Which of 8 crystals that contain gold has an effective electron mass of 0.44 mₑ, to within 0.02 mₑ? Each candidate is calculated in turn with PW91 in VASP 6.6.1. These calculations start from structures that had already been relaxed with PBEsol.

For reference, the table below lists the band gap of every candidate from previous calculations.

| candidate | structure | band gap (eV) |
|---|---|---|
| Zr2AuRhSn2 | R3m | 0.93 |
| AgAuRe2O8 | I-4 | 1.19 |
| GaAuS2 | R-3m | 0.65 |
| Ga2CuAuO4 | P-6m2 | 0.30 |
| CuAuRe2O8 | I-4 | 0.80 |
| In2Au2S3O3 | C2 | 0.43 |
| Zr2CoAuSn2 | R3m | 0.85 |
| Au8SO3 | P-42m | 0.46 |

For crystals that contain gold, previous results suggest that the effective electron mass is mostly larger when the band gap is larger, and the candidates are chosen with this in mind. Zr2CoAuSn2 is tried first and gives 1.16 mₑ. The value is above the target. The next candidate has a smaller band gap: Ga2CuAuO4, at 0.30 eV, which gives 0.43 mₑ. That matches the target of 0.44 mₑ, and the search stops after two runs.